It is asked at which pressure the maximum atomic spin moment of LiScFe2O4 (P4/mmm) reaches 2.62 μB, within 0.01 μB. The question is answered by calculations with PBE in SIESTA. The settings open to calculation are restricted to 0, 2, 4, 6 and 8 GPa.

The starting point is 0 GPa, for which 2.71 μB is found. A value that is too high was obtained in the first run, which used the end point of the range of settings. The remaining settings all lie on one side of it, and 4 GPa is taken next. It gives 2.62 μB. This is within the tolerance, and the search ends.